Finding the biaxial strain in the (001) plane that gives YTaO4 (P2/c) a target density

For YTaO4 (P2/c), the density should come to 8.00 g/cm³, within 0.02 g/cm³. Calculations with PBEsol in VASP 6.6.1 determine the biaxial strain in the (001) plane needed. Calculations are available only at the following settings: -3.6, -2.4, -1.2 and 0 %.

At 0 %, the result is 7.63 g/cm³.

So far the result is too low. It is known that stretching a crystal usually lowers its density. The search therefore continues with −2.4 % and obtains 7.88 g/cm³.

Drawing a straight line through the last two results puts the target near −3.6 %. At the nearest setting, −3.6 %, the result is 8.00 g/cm³.

With this value inside the tolerance, no further runs are needed.